I wanted one of 12 films with (11-20) faces that contain chlorine with a surface energy of 0.45 J/m², within 0.02 J/m². The candidates were calculated one by one with r2SCAN in VASP.

Earlier calculations give the following mean nearest-neighbour distance for the candidates:

| candidate | crystal structure | film | mean nearest-neighbour distance (Å) |
|---|---|---|---|
| PbClF(11-20) | P6_3/mmc | 6.4 Å | 2.524 |
| CsGeCl3(11-20) | R3m | 11.6 Å | 2.597 |
| Cd2PCl(11-20) | P3m1 | 8.6 Å | 2.505 |
| MgCdAsCl(11-20) | P3m1 | 4.4 Å | 2.464 |
| CsClO3(11-20) | R3m | 6.3 Å | 1.811 |
| YTeCl(11-20) | P6_3mc | 8.5 Å | 2.715 |
| Ba2TlPCl2(11-20) | P-6m2 | 6.7 Å | 2.992 |
| Cu2AsCl(11-20) | P3m1 | 10.0 Å | 2.284 |
| Mg2PCl(11-20) | P-6m2 | 6.7 Å | 2.531 |
| KClO3(11-20) | R3m | 11.4 Å | 1.750 |
| Cs3BrCl2(11-20) | P-3m1 | 9.9 Å | 3.420 |
| Ba2PCl(11-20) | R-3m | 9.2 Å | 3.075 |

Looking at earlier results for films with (11-20) faces that contain chlorine, those with a larger mean nearest-neighbour distance tend to have a higher surface energy. I used that to pick candidates.

1. Starting with CsClO3(11-20), the calculated surface energy is 0.18 J/m².
2. Too low. Moving to a larger mean nearest-neighbour distance, the next candidate is Mg2PCl(11-20) (2.531 Å), which gives 0.37 J/m².
3. Going by a straight line through the last two results, the target sits at roughly 2.834 Å in mean nearest-neighbour distance. Next is YTeCl(11-20) (2.715 Å), the closest match left, at 0.46 J/m².

It's within the tolerance, so this is the one. Total: three runs.